A crystal is sought among 15 crystals that contain lithium whose formation energy lies within 0.100 eV/atom of -0.630 eV/atom. The candidates are calculated in turn with PBEsol, run in VASP.

Values of mean nearest-neighbour distance, known from earlier calculations, are as follows for each candidate.

| candidate | structure | mean nearest-neighbour distance (Å) |
|---|---|---|
| Li3PO4 | Pnma | 1.691 |
| Na3LiNb4O12 | R3 | 1.976 |
| RbLiMn3O6 | C2 | 1.989 |
| Li4TaNb2BiO12 | C2 | 1.986 |
| LiNi2Si | P6_3/mmc | 2.324 |
| LiAg2 | CdI2 type | 2.759 |
| NaLiAl2Si4O12 | C2 | 1.703 |
| LiMgAlF6 | P312 | 1.858 |
| Li2TiF6 | P4_2/mnm | 1.905 |
| LiPdPt6 | P4/mmm | 2.701 |
| LiHF2 | R-3m | 1.361 |
| BaLi3GaTe4 | P-43m | 2.796 |
| LiTaAlP3 | Ama2 | 2.386 |
| Na7LiSe4 | P-43m | 2.869 |
| BaSrLi2H6 | P4/mmm | 2.067 |

The choice is guided by a trend seen in earlier results for crystals that contain lithium: where the mean nearest-neighbour distance is larger, the formation energy is mostly higher.

First, Li3PO4 is calculated, with a formation energy of -2.487 eV/atom.

Since the value falls short of the target, we turn to a crystal with a larger mean nearest-neighbour distance, LiNi2Si (2.324 Å). Its result is -0.351 eV/atom.

The value is too high. Moving to a smaller mean nearest-neighbour distance, we calculate BaSrLi2H6, whose mean nearest-neighbour distance is 2.067 Å, and obtain -0.565 eV/atom.

This crystal is the one sought, and the search ends.